### Crystals that contain strontium screened for maximum instantaneous d-shell moment

Which of 10 crystals that contain strontium has a maximum instantaneous d-shell moment of 3.8 μB, within 0.1 μB? The maximum instantaneous d-shell moment is calculated with PBEsol+DMFT in w2dynamics 1.1.5 on the bands of Quantum ESPRESSO 7.5, one candidate at a time. The geometries come from a prior relaxation with HSE06. DMFT describes the paramagnet at 600 K.

Values of maximum lasting d-shell moment from earlier calculations are available for all candidates and are shown in the following table.

| candidate | structure | max. lasting moment of a d shell (μB) |
|---|---|---|
| SrMnWO6 | P312 | 2.9 |
| SrCoGe2O6 | C2/c | 2.9 |
| SrNbNO2 | P4mm | 0.0 |
| SrMnTeO6 | P312 | 3.0 |
| Sr2ScRuO6 | Fm-3m | 2.3 |
| SrCrO2 | P4/mmm | 3.8 |
| SrMnF6 | Fm-3m | 2.9 |
| Sr2ScRuO6 | C2/m | 2.3 |
| Sr3NiO4 | Pm-3m | 1.9 |
| SrSc2TiO6 | P4/mmm | 0.0 |

Earlier results show a trend for crystals that contain strontium. Those whose maximum lasting d-shell moment is larger mostly have a larger maximum instantaneous d-shell moment, and this guides the selection.

Candidate 1, Sr3NiO4, yields 2.0 μB.

That is too low, so a crystal with a larger maximum lasting d-shell moment comes next: SrCrO2, with a maximum lasting d-shell moment of 3.8 μB. It gives 3.9 μB.

This is the crystal the search was looking for.